Our question concerns NbN (rock salt): which pressure yields a mean nearest-neighbour distance of 2.2190 Å within 0.0005 Å? We proceed by running PBE calculations in VASP. Calculations are available only at 0, 1.5, 3 and 4.5 GPa, so the answer has to be one of these settings.

At 1.5 GPa, the starting point, the result is 2.2230 Å. With the value too high, the relevant fact is that pressure usually brings the atoms closer together. Accordingly the next run uses 3 GPa, giving 2.2193 Å. Since this is within the tolerance of the target value, the search is complete after two runs.